### Matching a wanted minimum direct gap within a set of crystals of space group Pm

Which of these 8 crystals of space group Pm has a minimum direct gap of 0.8 eV, within 0.1 eV? To find out, we calculate the minimum direct gap candidate by candidate, with G0W0@r2SCAN in VASP 6.6.1. We take the crystal structures as relaxed earlier with r2SCAN.

We already know the mean atomic mass of each crystal, and the table gives these values.

| candidate | mean atomic mass (u) |
|---|---|
| AlGa4In3P8 | 56 |
| AlGa4In3N8 | 48 |
| Ag6AsPS8 | 63 |
| ZrSi2GeO8 | 29 |
| AlGa4In3As8 | 78 |
| HfSi2GeO8 | 36 |
| TiSi2GeO8 | 25 |
| Si2GeSnO8 | 31 |

Among crystals of space group Pm, a higher mean atomic mass has mostly gone together with a smaller minimum direct gap in earlier results. This helps us decide which candidate to try next.

The calculation for ZrSi2GeO8 comes first and gives 3.6 eV. Since the value is too high, the next candidate should have a higher mean atomic mass. We take Ag6AsPS8, with 63 u, which gives 1.8 eV. The result is above the target. We therefore choose a candidate with a higher mean atomic mass, namely AlGa4In3As8 at 78 u, and obtain 0.8 eV. Since this falls within the tolerance, this crystal is the answer, found after three runs.